### Finding a target lattice parameter c for Al3GaSb4 (Pm) by varying the share of Sb replaced by As

We want to find the share of Sb replaced by As at which Al3GaSb4 (Pm) has a lattice parameter c of 7.49 Å, allowing 0.03 Å either way. Each run is a calculation with PBEsol in VASP 6.6.1. Runs are available at 0, 25, 50, 75 and 100 % and at no other settings.

The first run, at 50 %, gives 7.22 Å.
We are below the target, so we need a second point to see the trend. At 100 % we get 6.93 Å.
From a linear estimate through the last two runs we get about 3 %, so we run at the nearest available setting, 0 %. It gives 7.51 Å.
This is within the tolerance of the target, so the search ends here after three runs.